Calculations with PBEsol in VASP 6.6.1 are used to find the biaxial strain in the (0001) plane that brings the in-plane stress of Si3GeO8 (P3) to 0.76 GPa, within 0.10 GPa. Calculations are available only at the following settings: -2.4, -1.2, +1.2 and +2.4 %.

The run at -1.2 % comes first and gives -0.75 GPa.

The value so far is too low. Since more stretching needs more tensile stress, the next run uses +1.2 %, which gives 0.71 GPa.

The target of 0.76 GPa is thus met within the tolerance, and the search stops here.